The question here is at which strain along [111] under uniaxial stress the minimum optical phonon frequency of ZnS (zinc blende) reaches 271 cm⁻¹, within 1 cm⁻¹, and we answer it with PBEsol calculations in Quantum ESPRESSO 7.5. Only the settings -2, -1, +1 and +2 % are available for runs, so the search is limited to these.

The first run, at -2 %, gives 283 cm⁻¹. The first run used the setting at the very end of the range, and its result came out too high. That leaves only the settings on one side of it, so the next run used -1 %, which gave 282 cm⁻¹. The change was in the right direction but not large enough, so the next run at +2 % goes further and gives 271 cm⁻¹. This lies within the tolerance of the target, so the search ends here, after three runs.

Below, each run mentioned in the text appears once, in the same order as it was made.

| strain (%) | min. optical phonon at Γ (cm⁻¹) |
|---|---|
| -2 | 283 |
| -1 | 282 |
| 2 | 271 |